We determine, with PBE+D3(BJ) in VASP, the shear strain between [0001] and [1-100] at which ZrTiS4 (P-3m1) attains a minimum optical phonon frequency of 37.3 cm⁻¹ to within 0.4 cm⁻¹. The accessible settings are restricted to 0, +1.8, +3.6 and +5.4 %.

A first calculation at +1.8 % yields 36.6 cm⁻¹.

The result lies below the target. To find the direction, we calculate at +5.4 % and obtain 29.1 cm⁻¹.

The direction was wrong. On the opposite side, at 0 %, the result is 38.4 cm⁻¹.

Between the adjacent settings 0 % and +1.8 %, the result crosses the target of 37.3 cm⁻¹ without either falling within tolerance. +1.8 % is closest, with 36.6 cm⁻¹. Linear interpolation gives about +1.1 %.